Search over biaxial strain in the (001) plane for Ba3ZrHf2O9 (P4/mmm), target volume per atom 14.34 Å³ within 0.02 Å³, using PBEsol in VASP. Only -0.5, 0, +0.5 and +1 % are available as settings.

Run 1, at 0 %, gives 14.38 Å³. Value too high. Because stretching a crystal usually gives it more volume, the search moves to -0.5 %. Result: 14.27 Å³. No setting meets the target. The target of 14.34 Å³ lies between the results for -0.5 % and 0 %, but neither is within tolerance. Closest is 0 %, with 14.38 Å³. A straight line between the two results reaches the target at about -0.18 %.